Matching a set effective electron mass within a group of crystals of space group C2

This search covers 12 crystals of space group C2. The goal is an effective electron mass of 0.86 mₑ, within 0.03 mₑ. Candidates are calculated one at a time with PBEsol in VASP.

The table below lists the band gap of each candidate from earlier calculations.

\begin{tabular}{lr}
\hline
candidate & band gap (eV) \\
\hline
Al8Ga2Sb5AsP4 & 0.67 \\
Ge3SnF8 & 3.57 \\
Ga2In3P5 & 0.97 \\
Al2Au2SeS3 & 1.60 \\
ScAlSi2O7 & 4.68 \\
Si2SnS6 & 1.45 \\
Al2Ag2SeS3 & 1.63 \\
Hf3Si2Ge2SnO16 & 3.11 \\
Al2Cu2SeS3 & 1.51 \\
Li6HS2I & 2.95 \\
ZnSiSbAs & 0.30 \\
Na4TiSnO6 & 3.00 \\
\hline
\end{tabular}

Earlier data on crystals of space group C2 help here. In these, the effective electron mass is mostly larger where the band gap is larger. This tells us which candidate to try. The first calculation is for Li6HS2I. It gives 0.46 mₑ. The last result is too low. We therefore try ScAlSi2O7, whose band gap of 4.68 eV is larger. This gives 1.50 mₑ. Draw a straight line through the last two points. It meets the target at a band gap of about 3.62 eV. We take Ge3SnF8, with 3.57 eV, which gives 0.86 mₑ. This crystal meets the tolerance. The search ends after three runs.